Which of 11 crystals that contain tantalum has a product of resistivity and mean free path of 14.95 ×10⁻¹⁶ Ω m², within 0.50 ×10⁻¹⁶ Ω m²? Candidates are calculated one at a time with PBEsol in the unnamed code. The table below collects the Fermi velocity of each candidate, known from previous calculations.

| candidate | mean Fermi velocity (×10⁵ m/s) |
|---|---|
| TaMoCO (P3m1) | 3.824 |
| TaMo3 (P4/mmm) | 6.815 |
| TiTaN (P3m1) | 3.766 |
| TaNb (P4/nmm) | 5.229 |
| TaCuRhRu (P4mm) | 3.837 |
| TaWC (R3m) | 5.174 |
| TaMoCS (P3m1) | 5.204 |
| TiTaCN (R3m) | 6.848 |
| TaNbRuW (F-43m) | 3.331 |
| TiTaMo2 (P2/m) | 3.993 |
| TiTaSi (P3m1) | 3.176 |

Previous data on crystals that contain tantalum link a higher Fermi velocity to a smaller product of resistivity and mean free path in most cases, and that steers which candidate comes next.

1. First candidate: TaWC, with a product of resistivity and mean free path of 9.24 ×10⁻¹⁶ Ω m².
2. Below target, so the next pick is TiTaN, whose Fermi velocity, 3.766 ×10⁵ m/s, is lower. Result: 22.64 ×10⁻¹⁶ Ω m².
3. With the value too high, TaCuRhRu comes next for its higher Fermi velocity of 3.837 ×10⁵ m/s, and it gives 15.20 ×10⁻¹⁶ Ω m².

Close enough to 14.95 ×10⁻¹⁶ Ω m². This crystal is the one, found after three runs.